The share of Ta replaced by V required for a chosen lattice parameter a in Ta2NbN3 (P-62m)

Target: a lattice parameter a of 5.137 Å for Ta2NbN3 (P-62m), give or take 0.010 Å. The setting to find is the share of Ta replaced by V. Calculations are done with PBEsol in VASP. The available settings are 0, 25, 50, 75 and 100 %. There are no runs at any other setting.

At 75 %, the result is 5.036 Å. Too low, and one run alone gives no direction. At 100 % the result is 4.985 Å. A straight line through the last two runs reaches the target at about 25 %. The nearest available setting is 25 %, which gives 5.139 Å. Inside the tolerance. The search finishes after three runs.